# Determination of the biaxial strain in the (001) plane at which Ti3IrSi4 (Pm) attains a specified volume per atom

At which biaxial strain in the (001) plane does the volume per atom of Ti3IrSi4 (Pm) come to 14.72 Å³, to within 0.01 Å³? This is answered here by PBE calculations using SIESTA 5.4.2. Runs are limited to the following settings: -1, -0.5, 0, +0.5 and +1 %.

A first calculation is made at -1 %, with the result 14.53 Å³. So far the value is too low. It is known that stretching a crystal usually gives it more volume, and the search is therefore moved to -0.5 %, where 14.58 Å³ results. The last two runs, joined by a straight line, put the target at roughly +0.90 %. The run is made at +1 %, the nearest available setting, and gives 14.76 Å³. From a straight line through the two latest points, the target is expected at about +0.67 %. A run at +0.5 %, the nearest possible setting, gives 14.70 Å³. The search ends without a suitable setting. The neighbouring settings +0.5 % and +1 % give results on either side of the target, 14.72 Å³, and both lie outside the tolerance. The nearest result, 14.70 Å³, belongs to +0.5 %. Linear interpolation places the target at about +0.67 %.

All runs are summarised in the following table, in chronological order.

| strain (%) | volume per atom (Å³) |
|---|---|
| -1 | 14.53 |
| -0.5 | 14.58 |
| 1 | 14.76 |
| 0.5 | 14.70 |